For Zr2N2O (P1), the band gap depends on the strain along [001] under uniaxial stress. The search seeks a band gap of 3.131 eV, within 0.007 eV. The calculations use GPAW with HSE06@PBE. All structures were first relaxed with PBE. The values were then calculated on these structures. Runs can be made at -4.5, -3, -1.5 and 0 % only.

A first calculation at 0 % yields 3.267 eV. A result that is too high at an extreme setting leaves settings on one side only. The search therefore continued with −1.5 %. This run gave 3.231 eV. A straight line through the last two runs reaches the target at about −5.7 %. The nearest available setting is −4.5 %. It gives 3.128 eV. The result lies within the tolerance. No further runs were needed.